The goal is a minimum direct gap of 3.396 eV, within 0.090 eV. The candidates are 12 crystals that contain gallium. We compute them one by one using PBE in FLEUR. One point on the geometry. The structures come from an earlier relaxation with PBEsol. For each candidate, the mean atomic mass is already known. Here it is:

| candidate | structure | mean atomic mass (u) |
|---|---|---|
| MgGa2O4 | spinel | 32.54 |
| Ga3InCd2O8 | R-3m | 48.34 |
| AlGaIn2O6 | R3 | 42.23 |
| Sc2GaN3 | P-3m1 | 33.61 |
| AlGa2As3 | P6_3mc | 65.20 |
| Ga2O3 | R-3c | 37.49 |
| GaBiO3 | R-3 | 65.34 |
| AlGa2As3 | Imm2 | 65.20 |
| AlGa2N3 | P-3m1 | 34.74 |
| YSc2Ga3N6 | Cm | 39.34 |
| Ga3AlAs4 | P-43m | 66.98 |
| Ga2InAsP2 | P3m1 | 65.19 |

Earlier results give us a hint for crystals that contain gallium. Those with a higher mean atomic mass mostly have a smaller minimum direct gap. We let this guide the choice. The search begins with Sc2GaN3. Its minimum direct gap is 2.008 eV. We fell short. So we pick MgGa2O4, which has a lower mean atomic mass of 32.54 u. The result is 3.374 eV. That result falls inside the tolerance. The search ends here with this crystal, after two runs.